A search among crystals with the zinc-blende structure for a given minimum direct gap

The task is to identify which of 9 crystals with the zinc-blende structure has a minimum direct gap within 0.20 eV of 6.33 eV, calculating the minimum direct gap with GLLB-SC in GPAW 26.7.0 for one candidate at a time. Crystal structures were taken from earlier r2SCAN relaxations.

The mean atomic mass of each candidate, known beforehand, is listed here.

| candidate | mean atomic mass (u) |
|---|---|
| CdSe | 95.69 |
| BN | 12.41 |
| SnC | 65.36 |
| AlSb | 74.37 |
| ZrC | 51.62 |
| HfC | 95.25 |
| GaN | 41.87 |
| AlN | 20.49 |
| ZnO | 40.69 |

Earlier results show a trend for crystals with the zinc-blende structure. Those whose mean atomic mass is higher mostly have a smaller minimum direct gap, and this guides the selection.

The first candidate is SnC, with a minimum direct gap of 1.12 eV. To bring the value up, AlN is chosen for its lower mean atomic mass of 20.49 u. It yields 6.42 eV. This is the crystal the search was looking for.